## Searching crystals that contain indium for a given estimated Vickers hardness

Find which of 11 crystals that contain indium has an estimated Vickers hardness within 0.20 GPa of 5.90 GPa. Each candidate is calculated in turn, using PBEsol in VASP.

The following table lists the bulk modulus for each candidate, taken from earlier calculations.

| candidate | structure | bulk modulus (GPa) |
|---|---|---|
| AlIn2As3 | I-4m2 | 60.7 |
| Ga4In3P7 | R3m | 74.6 |
| InBP2 | P3m1 | 87.9 |
| AlGa2InSb4 | R3m | 49.2 |
| AlIn3N4 | Cm | 148.2 |
| GaIn3Sb2P2 | Amm2 | 54.4 |
| Al3InAs3P | Amm2 | 70.9 |
| AlIn3P4 | P3m1 | 70.9 |
| GaIn2P3 | I-4m2 | 71.5 |
| Al3InP4 | Pm | 81.3 |
| GaIn3N4 | P-4m2 | 145.5 |

In earlier results for crystals that contain indium, the bulk modulus and estimated Vickers hardness mostly rise together, a higher bulk modulus going with a higher estimated Vickers hardness. This shapes the choice.

The calculation for InBP2, taken first, gives 6.48 GPa. Above target, so the next candidate has a lower bulk modulus. This is Ga4In3P7, at 74.6 GPa, giving 6.25 GPa. A linear estimate from the last two results gives a bulk modulus of roughly 54.4 GPa. The closest remaining candidate is GaIn3Sb2P2, at 54.4 GPa, which gives 4.00 GPa. Linearly, the target corresponds to a bulk modulus of about 71.5 GPa. Among the remaining crystals, GaIn2P3, with 71.5 GPa, is nearest. It gives 5.59 GPa. After four runs, the search ends without a match. The results and the guiding rule place the wanted bulk modulus between 71.5 GPa and 74.6 GPa, but no remaining candidate lies within these bounds. Closest was GaIn2P3, with 5.59 GPa.